The question is at which biaxial strain in the (001) plane the strain normal to the plane of CoNi2PtSi4 (Pm) reaches -0.99 %, within 0.20 %. We answer it with r2SCAN calculations in VASP. In this protocol, the allowed settings are fixed to -2, -1, +1 and +2 %. Intermediate settings cannot be run.

We begin with +2 %, which yields -1.78 %. Known from physics: a crystal that is stretched in a plane usually gets thinner across it. With the current value too low, the search moves to +1 % and obtains -0.89 %. This lies within the tolerance around the target of -0.99 %, so the search ends after two runs. For reference, interpolation between the runs gives about +1.11 % for exactly -0.99 %.